### Matching a set mean nearest-neighbour distance for Si2N2O (Cmc2_1) by varying the pressure

The aim is to find the pressure at which the mean nearest-neighbour distance of Si2N2O (Cmc2_1) reaches 1.6641 Å, to within 0.0009 Å. This is determined from calculations with LDA in SIESTA. Runs can be carried out at 0, 4, 8 and 16 GPa, and nowhere in between.

A first run at 4 GPa yields 1.6582 Å. At this stage the result is too low. It is known that pressure usually brings the atoms closer together, so the search moved to 0 GPa, which gave 1.6639 Å. The run at 0 GPa gives 1.6639 Å, which meets the target of 1.6641 Å. This took two runs in all.